**Screening films with (110) faces for a wanted ionisation energy**

Which of these 11 films with (110) faces reaches an ionisation energy of 3.8 eV (within 0.1 eV)? We check one candidate after another with WC calculations in SIESTA.

We start from the mean nearest-neighbour distance of the candidates, which earlier calculations have already provided.

\begin{tabular}{lrrr}
\hline
candidate & crystal structure & film & mean nearest-neighbour distance (Å) \\
\hline
Sr2SnO4(110) & Cmce & 10.4 Å & 2.1604 \\
Mg2Cd3O5(110) & – & 9 Å, Mg at the surface & 2.0525 \\
ZnCu2GeSe2S2(110) & Pmn2\_1 & 10.0 Å & 2.2878 \\
SnS2(110) & I-42d & 11.7 Å & 2.3941 \\
SrTe(110) & rock salt & 7.1 Å & 3.2565 \\
YVO4(110) & I4\_1/amd & 10.1 Å & 1.8043 \\
LiZnP(110) & half-Heusler & 6.1 Å & 2.4343 \\
BaPbTe2(110) & – & 10 Å, Pb at the surface & 3.2161 \\
BaCdTe2(110) & – & 10 Å, Cd at the surface & 3.0769 \\
NbBO4(110) & I4\_1/amd & 8.7 Å & 1.5751 \\
TlCuSe2(110) & I-42d & 4.1 Å & 2.4323 \\
\hline
\end{tabular}

Among films with (110) faces, a larger mean nearest-neighbour distance has mostly gone together with a lower ionisation energy in earlier results, which helps guide the choice here. The first candidate, NbBO4(110), gives 7.7 eV. That is too high. The next candidate, SrTe(110), has a larger mean nearest-neighbour distance (3.2565 Å) and gives 3.4 eV. Drawing a straight line through the last two points, the target should be near a mean nearest-neighbour distance of 3.1001 Å. We take BaCdTe2(110) (3.0769 Å), the nearest one left, and get 5.7 eV. From the last two results, a straight line suggests a mean nearest-neighbour distance of about 3.2253 Å. Among the remaining crystals, BaPbTe2(110) with 3.2161 Å is closest. It gives 5.3 eV. We stopped here without a match. Going by the results so far and the rule we searched with, the crystal we want should have a mean nearest-neighbour distance between 3.2161 Å and 3.2565 Å, but none of the untried candidates falls in that range. The closest we got was SrTe(110), at 3.4 eV.